Here is the question. At which biaxial strain in the (100) plane does the reflectance at 589 nm of Ge (P4_32_12) reach 49.53 %, within 0.01 %? We answer it with r2SCAN (shifted to the revPBE0 gap) calculations in VASP 6.6.1. Nothing between the listed points is computed. The available settings are -1.5, 0, +1.5 and +3 %.

The search begins at 0 %, which gives 49.56 %.

The result is too high. We need a second point to see the trend. At -1.5 % we get 49.54 %. That result falls inside the tolerance. The search ends here, with two runs in total.